Runs at different values of the biaxial strain in the (0001) plane were performed with HSE06@PBE in GPAW in order to bring the minimum direct gap of AlSb (wurtzite) to 1.407 eV, within 0.020 eV. The crystal structures were relaxed beforehand with LDA. The set of settings for which runs are possible is limited to 0, +0.75, +1.5 and +2.25 %.

The search is started at 0 %, which yields 1.655 eV. With the first run placed at the extreme setting and its value too high, all remaining candidates lay on one side. Of these, +1.5 % was calculated next and yielded 1.395 eV. The target value, 1.407 eV, is thus reached within the tolerance, and the search was stopped. Interpolating between the results, a value of exactly 1.407 eV corresponds to a setting of approximately +1.431 %.